The target is an electron mean free path at 300 K of 9.04 nm for Ti2AlN (P6_3/mmc), with an accepted deviation of 0.20 nm. The required pressure is found from a series of PBEsol calculations in the unnamed plane-wave code. Runs are possible at the following settings only: 0, 5, 10 and 15 GPa.

The initial setting is 10 GPa, for which the calculation gives 10.12 nm.
With the value too high and the direction unknown, the next run is placed at 5 GPa, where 9.45 nm is found.
A linear estimate places the target at about 1.9 GPa. Since 0 GPa is the nearest setting available, the next run is made there, with a result of 8.69 nm.
The search ends without a match. Between 0 GPa and 5 GPa, which are neighbours among the available settings, the target of 9.04 nm is crossed, yet both results fall outside the tolerance. 0 GPa comes closest, giving 8.69 nm. Linear interpolation places the target at about 2.3 GPa.